Using PBEsol in VASP, I vary the biaxial strain in the (001) plane until the mean nearest-neighbour distance of TiO2 (C2/m) is 1.836 Å to within 0.001 Å. The settings open to me are -3, -2, -1 and 0 %, and nothing else.

At 0 % the result is 1.852 Å.

Result is too high. From physics, stretching a crystal usually moves its atoms apart. Next I ran -1 %, and it gave 1.844 Å.

A straight line through the last two runs reaches the target at about -2.0 %. The nearest setting available is -2 %, which gives 1.836 Å.

Good enough: the result is within tolerance, and I made three runs in total.